Target: a strain normal to the plane of -2.070 % ± 0.200 % for YMnCo (Imma). Runs with PBEsol in the unnamed code vary the biaxial strain in the (001) plane until the target is met. Runs are possible only at -2, -1, +1 and +2 %.

A run at -1 % opens the search with 1.150 %. Because a crystal that is stretched in a plane usually gets thinner across it, a value that is too high calls for a step toward +1 %. That run yields -1.054 %. A straight line through the last two runs reaches the target near +1.9 %. The nearest available setting is +2 %, which gives -2.017 %. The result is close enough to the target of -2.070 %. The search stops here.

Here are the runs, listed in the order in which they were carried out.

<table>
<tr><th>strain (%)</th><th>normal strain (%)</th></tr>
<tr><td>-1</td><td>1.150</td></tr>
<tr><td>1</td><td>-1.054</td></tr>
<tr><td>2</td><td>-2.017</td></tr>
</table>